ZrTiO4 (Cmmm): matching a target density by varying the biaxial strain in the (001) plane

The task was to set the biaxial strain in the (001) plane so that ZrTiO4 (Cmmm) had a density of 4.86 g/cm³, within 0.01 g/cm³. Calculations with PBE in VASP answered it. The available settings were -2, -1, 0, +1 and +2 %. No others could be used.

First we tried 0 %. That gave 4.73 g/cm³. Stretching a crystal usually lowers its density. The value so far was too low, so this fixed the side to search. We ran −1 % and obtained 4.80 g/cm³. A linear estimate put the target at about −1.9 %. The next run used −2 %, the nearest setting. Result: 4.86 g/cm³. That met the tolerance. The search was over after three runs.